This search looked for a crystal among 16 crystals of three elements with a band gap of 1.031 eV, within 0.200 eV. The band gap was computed one candidate at a time, with PBE in GPAW 26.7.0. Before these calculations, all structures had been relaxed with r2SCAN. Before the search began, the mean atomic mass of each candidate was known. It is given below.

| candidate | structure | mean atomic mass (u) |
|---|---|---|
| GaIn4Sb5 | Imm2 | 113.8 |
| TaNbSi2 | P-6m2 | 82.5 |
| AuTeI | P2_1/c | 150.5 |
| Ca4CBr4 | I4/mmm | 54.7 |
| Al2AsP | Pm | 40.0 |
| NbAlO4 | I-4m2 | 30.6 |
| Cd2TeSe | P3m1 | 107.8 |
| Ga2HgS4 | Aem2 | 66.9 |
| Mg6Se5S | Cm | 47.7 |
| LiAgCl2 | R-3m | 46.4 |
| Si2Ge3Pb | Pmn2_1 | 80.2 |
| VWSi | P-62m | 87.6 |
| Pb6SeS5 | P-6m2 | 123.5 |
| GeSn2N4 | P2_1/m | 52.3 |
| ZnBe2F6 | C222 | 21.9 |
| Si3GeO8 | P-4m2 | 23.7 |

Earlier results showed a trend for crystals of three elements: those with a higher mean atomic mass mostly had a smaller band gap. This guided which candidate was tried.

The first calculation was for Pb6SeS5, and the result was 1.256 eV.

Since the result was above the target, I moved to a higher mean atomic mass and took AuTeI (150.5 u). This gave 0.933 eV.

This identified the crystal that had been sought, so no more candidates were checked.